### Tuning the volume per atom of TiSiC2 (P3m1) through the biaxial strain in the (0001) plane

At which biaxial strain in the (0001) plane does TiSiC2 (P3m1) reach a volume per atom of 12.05 Å³, within 0.03 Å³? This is answered with PBE calculations in VASP. Only the settings 0, +1.2, +2.4 and +3.6 % are available for calculation.

Starting at 0 %, the result is 11.83 Å³. The search has so far given a value that is too low. We used the fact that stretching a crystal usually gives it more volume to choose the next setting. That setting is +1.2 %. The result is 12.03 Å³. This is within the tolerance. The search is complete.